Calculations with MACE-MPA-0 in MACE are used to determine the pressure at which Si8SnC (R3m) has a volume per atom of 19.15 Å³, within 0.09 Å³. Calculations are available only at 0, 3, 6 and 9 GPa, so the question can be answered only for these settings.

Starting at 0 GPa, the calculation returns 19.79 Å³. As the result is too high and pressure lowers the volume per atom, the search moves to 6 GPa. That run gives 18.49 Å³.

A straight line through the last two runs reaches the target at about 3.0 GPa. The nearest available setting is 3 GPa, which gives 19.10 Å³. Since the target of 19.15 Å³ is met within the tolerance, the search stops here.

The following table collects every run described in this article, arranged in the sequence in which it was performed.

| pressure (GPa) | volume per atom (Å³) |
|---|---|
| 0 | 19.79 |
| 6 | 18.49 |
| 3 | 19.10 |